**Matching a wanted mean nearest-neighbour distance for Zr3Hf2O10 (C2/m) by adjusting the shear strain between [001] and [010]**

For Zr3Hf2O10 (C2/m), which shear strain between [001] and [010] brings the mean nearest-neighbour distance to 2.174 Å, within 0.001 Å? Each trial is an r2SCAN calculation in VASP. The available settings are 0, +1.5, +3 and +4.5 %. There are no runs at any other setting.

Starting point: +4.5 %, which gives 2.165 Å. We started at one end of the settings and landed too low. So the search continues on the only side left, with +3 %, giving 2.174 Å. This lies within the tolerance of the target, and the search is done.